**A crystal with the wanted maximum zone-centre phonon frequency without LO shift among crystals of space group R3m**

Question: which of 10 crystals of space group R3m has a maximum zone-centre phonon frequency without LO shift of 271.1 cm⁻¹, within 10.0 cm⁻¹? The maximum zone-centre phonon frequency without LO shift is calculated for one candidate at a time, with LDA in CP2K 2026.2.

Candidates with their known mean atomic mass:

```
candidate,mean atomic mass (u)
AlGa2InSb4,96.04
Al2O3,20.39
Al2SeS,41.25
Si6GeSn,44.98
As2Te2S,87.42
GeBi2Te2Se2,129.10
CdHgSeS,106.01
Bi2Te2S,141.04
BiPTe2S,105.44
MgZnTe2,86.22
```

Among crystals of space group R3m, a higher mean atomic mass mostly goes with a lower maximum zone-centre phonon frequency without LO shift, according to earlier results. The choice follows this. First candidate: AlGa2InSb4, with a maximum zone-centre phonon frequency without LO shift of 324.2 cm⁻¹. To bring the value down, CdHgSeS is chosen (mean atomic mass 106.01 u, higher). Result: 264.8 cm⁻¹. That matches. Search done after two runs.